Target volume per atom of C (diamond): search over the biaxial strain in the (001) plane

The biaxial strain in the (001) plane is varied until the volume per atom of C (diamond) lies within 0.02 Å³ of 5.53 Å³. The volume per atom is obtained with PET-OMat-S+D3(BJ) in UPET. Only the settings -2.4, -1.2, 0, +1.2 and +2.4 % are available for calculation.

The search starts at 0 %, which gives 5.64 Å³. The search has so far given a value that is too high. We used the fact that stretching a crystal usually gives it more volume to choose the next setting. That setting is −1.2 %. The result is 5.52 Å³. The target is met within the tolerance. The search ends with this run.